### Finding the share of Ge replaced by Si that gives GeC (rock salt) a set density

The question is which share of Ge replaced by Si brings the density of GeC (rock salt) to 5.885 g/cm³, within 0.100 g/cm³. Each run uses r2SCAN+rVV10 in VASP. Available settings for runs: 0, 25, 50, 75 and 100 %, and none in between.

The search starts at 75 % and gets 4.886 g/cm³. Too low so far. With a single run the direction is unknown, so 100 % is tried next: 4.092 g/cm³.

On a straight line through the last two points, the target lies at about 44 %. A run at the nearest setting, 50 %, gives 5.580 g/cm³. The last step went the right way but not far enough. At 25 %, further on, the result is 6.243 g/cm³. No setting meets the target of 5.885 g/cm³. It lies between the results of the neighbouring settings 25 % and 50 %, but neither is within tolerance. The closest is 50 %, at 5.580 g/cm³. A straight line between the two results reaches the target at about 38 %.